## Screening crystals that contain selenium for a target density

The search covers 13 crystals that contain selenium and looks for a density of 4.927 g/cm³ within 0.100 g/cm³. Each candidate is calculated in turn with PBEsol in VASP 6.6.1.

Candidates and their known mean atomic mass:

```
candidate,mean atomic mass (u)
Rb2SeI3Cl3 (R3m),81.88
Hg2TeSe (P-4m2),151.94
ScGa2InSe6 (R3),77.30
ZnSn4Se5 (I4/mmm),93.51
Ge3Sb2Te3Se3 (C2/m),98.28
CaHgSeO (P3m1),83.91
Ag2HgSnSe2S2 (Fmm2),94.64
Ga2HgSe4 (I-4),93.70
CdHg2Se3 (Cm),125.08
MgCdSe2 (Pmn2_1),73.66
Zn2HgTe2Se (Imm2),110.92
MgZnHg2Se4 (I-42m),100.84
Ga2CuAgSe4 (I-42m),78.34
```

Among crystals that contain selenium, earlier results show that a higher mean atomic mass mostly goes with a higher density. This guides the choice of candidates.

Starting with ZnSn4Se5, the result is 6.172 g/cm³. Next, with a lower mean atomic mass: MgCdSe2 (73.66 u), giving 4.505 g/cm³. A straight line through the last two results puts the target at a mean atomic mass of about 78.69 u. Of the remaining candidates, Ga2CuAgSe4 comes nearest (78.34 u) and gives 5.678 g/cm³. This is too high, so the next candidate has a lower mean atomic mass: ScGa2InSe6, with 77.30 u. It gives 5.596 g/cm³. After four runs, the search stops with no crystal found. The results and the guiding rule place the required mean atomic mass between 73.66 u and 77.30 u. None of the remaining candidates lies there, and the nearest value obtained is 4.505 g/cm³, for MgCdSe2.